At which strain along [110] under uniaxial stress does the product of resistivity and mean free path of LaC2 (I4/mmm) come to 12.34 ×10⁻¹⁶ Ω m², within 0.02 ×10⁻¹⁶ Ω m²? Calculations with PBEsol in VASP are used to answer this. Only the settings -1, 0, +1 and +2 % were available for the runs.

With the setting at 0 %, the first result is 12.12 ×10⁻¹⁶ Ω m². Since the value is below the target and a single run gives no direction, a second run follows at -1 %, giving 12.04 ×10⁻¹⁶ Ω m². From a linear estimate through the last two runs, the target lies near +2.8 %, so the next run is at +2 %, the closest setting available. It gives 12.35 ×10⁻¹⁶ Ω m². This meets the target of 12.34 ×10⁻¹⁶ Ω m²: at +2 %, the value is 12.35 ×10⁻¹⁶ Ω m², after three runs.